Which of the crystals of space group P2/m comes closest to the target longitudinal speed of sound

Our aim was to identify, among 9 crystals of space group P2/m, a crystal with a longitudinal speed of sound of 4.727 km/s to within 0.100 km/s. Each candidate's longitudinal speed of sound was calculated in turn with MACE-MPA-0 in MACE 0.3.16. The table below lists the mean nearest-neighbour distance of the candidates, taken from calculations carried out earlier.

\begin{tabular}{lr}
\hline
candidate & mean nearest-neighbour distance (Å) \\
\hline
Al8CoNi4Ag & 2.4354 \\
NaLiCo2O4 & 2.0273 \\
InCu7O4 & 1.9003 \\
Ni5Pd & 2.4915 \\
Y2Sc2AlInSb6 & 2.9917 \\
Ti2FeMo & 2.5767 \\
ScAlCu2O4 & 1.8946 \\
BeSnPb2Te4 & 2.9044 \\
Y2GaInN4 & 2.3161 \\
\hline
\end{tabular}

Within crystals of space group P2/m, earlier results show the mean nearest-neighbour distance and the longitudinal speed of sound moving in opposite directions for the most part, with a larger mean nearest-neighbour distance mostly meaning a lower longitudinal speed of sound, and this informed the order of the search.

1. The search opened with BeSnPb2Te4, which gave 2.651 km/s.
2. That was lower than wanted, so the search continued with Al8CoNi4Ag, which has a smaller mean nearest-neighbour distance at 2.4354 Å. Its result was 6.545 km/s.
3. A straight line through the last two results puts the target at a mean nearest-neighbour distance of about 2.6544 Å. Of the remaining candidates, Ti2FeMo comes nearest with 2.5767 Å, and it gave 6.212 km/s.

After three runs, the search closes without finding the crystal it was looking for. The rule behind the search, applied to the results so far, calls for a mean nearest-neighbour distance between 2.5767 Å and 2.9044 Å, but no candidate that remains untried lies within those bounds. Of the crystals computed, Ti2FeMo came closest, with 6.212 km/s.